The aim is to find, among 14 point defects in crystals that contain sodium, one with a defect formation energy of 3.091 eV to within 0.200 eV. Each candidate was calculated in turn with PET-MAD-S 1.6 in UPET.

The outward shift of the neighbours of each candidate is already known from earlier calculations:

| candidate | crystal structure | defect | mean outward shift of neighbours (Å) |
|---|---|---|---|
| Na2CdPb | F-43m | Pb vacancy, cell of 31 atoms | -0.18 |
| Na2Re2AsP | P4mm | Re vacancy, +3% biaxial strain in the (001) plane, cell of 23 atoms | -0.04 |
| Na4CaCS | P-6m2 | C vacancy, cell of 27 atoms | 0.11 |
| NaAg2 | cubic Laves | Na vacancy, cell of 23 atoms | -0.03 |
| NaPd3O4 | Pm-3n | Pd-on-Na antisite, cell of 32 atoms | -0.13 |
| Na2Ag2BrCl3 | Pmm2 | Cl-on-Br antisite, +2.4% biaxial strain in the (001) plane, cell of 32 atoms | -0.07 |
| Na2Li4InSb | R-3m | Sb-on-Li antisite (next to 3 In, 6 Li, 4 Na and 1 Sb), cell of 32 atoms | 0.05 |
| NaBiH6 | R-3 | Bi-on-Na antisite, −1.5% biaxial strain in the (0001) plane, cell of 32 atoms | -0.16 |
| NaScCdHg | P4mm | Sc-on-Cd antisite, cell of 32 atoms | 0.02 |
| NaCuSe | P4/nmm | Se vacancy, cell of 23 atoms | -0.40 |
| NaMg4Sc | F-43m | Mg-on-Sc antisite, cell of 24 atoms | 0.01 |
| Na2Cd3S4 | P-43m | Na vacancy (site 2 of 2), cell of 35 atoms | -0.13 |
| NaAgSe | P4/nmm | Ag vacancy, cell of 23 atoms | 0.04 |
| NaAu2 | cubic Laves | Au vacancy, cell of 23 atoms | -0.06 |

Earlier results for point defects in crystals that contain sodium suggest that the defect formation energy is mostly lower where the outward shift of the neighbours is larger, and the search uses this as a guide. For the Sc-on-Cd antisite in NaScCdHg, the first candidate, the defect formation energy is 0.862 eV. The value is too low, so the next candidate, the Pb vacancy in Na2CdPb, has a smaller outward shift of the neighbours (-0.18 Å). It yields 1.557 eV. Since the value falls short, we chose the Se vacancy in NaCuSe, with a smaller outward shift of the neighbours of -0.40 Å, and obtained 2.975 eV. This is the crystal sought, so the search ends here.